Which of 15 crystals that contain nitrogen reaches a band gap of 3.01 eV, within 0.10 eV, is settled by calculation. With revTPSS in VASP, the candidates are treated one at a time.

What we know in advance is the mean atomic mass of each candidate, shown in the table below.

```
candidate,structure,mean atomic mass (u)
Ge3N4,P6_3/m,39
Zr3BiN,Cmcm,99
CaZn2N2,P-3m1,40
HfSi5N8,R-3m,31
ScN,zinc blende,29
HfNb7C2N6,Pmm2,59
Ge3N4,I-43d,39
NbN,NiAs type,53
AlIn2N3,I-4m2,50
Hf2CN,P4/mmm,96
ZrN,rock salt,53
TiNbCrN3,P3m1,39
Al2GaBN4,I-42m,24
GaN,NiAs type,42
Y2Sc3AlN6,Cm,35
```

For crystals that contain nitrogen, previous results indicate that the mean atomic mass and the band gap tend to move in opposite directions, those with a higher mean atomic mass mostly having a smaller band gap. We use this to pick candidates.

First we calculate TiNbCrN3, which gives 0.00 eV.

Since the value is too low, the next candidate is ScN, with a lower mean atomic mass of 29 u. Its result is 2.40 eV.

By a linear estimate the target should lie at a mean atomic mass of about 26 u. No remaining candidate is closer than Al2GaBN4, at 24 u, and its result is 3.00 eV.

With this, the crystal that matches the target of 3.01 eV has been found.